Candidates from a set of 10 crystals of space group R3 are calculated one at a time with RPBE in GPAW 26.7.0, until one shows an effective hole mass of 0.579 mₑ within 0.050 mₑ. The calculations start from structures relaxed with PBE. Earlier calculations report the minimum direct gap of all candidates, and the table below summarises these values.

```
candidate   minimum direct gap (eV)
Mg2TiSiO6                     3.500
LuSc2AlO6                     4.546
Mg2SiGeO6                     4.664
Li2TaNbS6                     1.295
Li2TaNbSe6                    0.863
MgTeO                         0.598
LuAlBi2O6                     3.224
Li2TaNbO6                     4.144
ScAl2BiO6                     3.107
Al3GaS6                       2.167
```

Earlier results for crystals of space group R3 show that those with a larger minimum direct gap mostly have a larger effective hole mass, and this trend guides the choice among the candidates.

A first calculation for Li2TaNbS6 gives 0.831 mₑ. The value exceeds the target, and we choose MgTeO, whose minimum direct gap is smaller at 0.598 eV. It gives 0.603 mₑ. This crystal meets the requirement, and no further candidates need checking.